The biaxial strain in the (10-10) plane giving GaSb (wurtzite) a maximum zone-centre phonon frequency without LO shift of 237.66 cm⁻¹ (within 0.70 cm⁻¹) is sought. Each run uses PBEsol in GPAW 26.7.0. Runs are available only at -3, -2, -1 and 0 %.

Run 1, at 0 %: 224.24 cm⁻¹. Result of the first run is below the target. That run already sat at the limit of the range, so the search can only move one way. -2 % gives 233.36 cm⁻¹. Estimate by straight line: -2.9 %. Next run at -3 %: 237.98 cm⁻¹. The result is close enough to 237.66 cm⁻¹. Search ends.